A search of crystals of space group R3c for a specified band gap

We sought, among 9 crystals of space group R3c, a crystal with a band gap of 2.00 eV to within 0.10 eV. Candidates were calculated one after another with PBE using CP2K 2026.2. The crystal structures had previously been relaxed with r2SCAN. The following table gives the known mean atomic mass of each candidate.

```
candidate	mean atomic mass (u)
RuBiO3	71.6
BiFeO3	62.6
TiRuO3	39.4
MgTiO3	24.0
MgSiO3	20.1
AgNbO3	49.8
LuGaO3	58.5
K3SbSe4	69.4
K3NbSe4	65.8
```

The choice of candidates was guided by earlier results for crystals of space group R3c, in which a higher mean atomic mass mostly goes with a smaller band gap.

The first candidate, K3SbSe4, gives a band gap of 1.41 eV. To raise the result, we selected a crystal with a lower mean atomic mass: BiFeO3, at 62.6 u. Its calculation yields 1.15 eV. The value for BiFeO3 departs further from the target, against the expected trend, so the mean atomic mass evidently does not determine the outcome alone. With the value below the target, the search moved to AgNbO3, a crystal with a lower mean atomic mass (49.8 u), which gives 1.97 eV. The result lies within the tolerance, and this crystal is therefore the one sought.